Search over pressure for the lattice parameter a of Hg2BiCl (R3m)

For Hg2BiCl (R3m), the pressure is sought at which the lattice parameter a equals 4.9433 Å to within 0.0030 Å. The runs are done with PET-OMat-S in UPET 0.3.1. The available settings are limited to 0, 0.5, 1 and 1.5 GPa.

A first calculation at 0 GPa yields 4.9676 Å. So far the value was too high. The next setting, 0.5 GPa, lies on the side indicated by the fact that pressure usually shortens the lattice parameters. Its result was 4.9441 Å. This is within the tolerance. The search ends after two runs.